# Selection of a crystal by volume per atom from crystals of space group Fd-3m

Which of 10 crystals of space group Fd-3m has a volume per atom of 17.2 Å³ within 0.4 Å³ is determined by r2SCAN calculations in VASP 6.6.1, one candidate at a time. The table lists the known mean atomic mass of every candidate.

```
candidate	mean atomic mass (u)
Ti2C	36
InAs	95
LiW	95
BN	12
Hf3N4	84
SiO2	20
AlH3	8
As2O3	40
B	11
TiSi	38
```

For crystals of space group Fd-3m, earlier results show mean atomic masses and volumes per atom rising together in most cases, and the choice of candidates follows this.

InAs comes first and gives 22.5 Å³. The result is too high. Next is As2O3, whose mean atomic mass is lower (40 u), giving 17.3 Å³. This is within tolerance of the target, 17.2 Å³, so this crystal is the one sought. The search took two runs.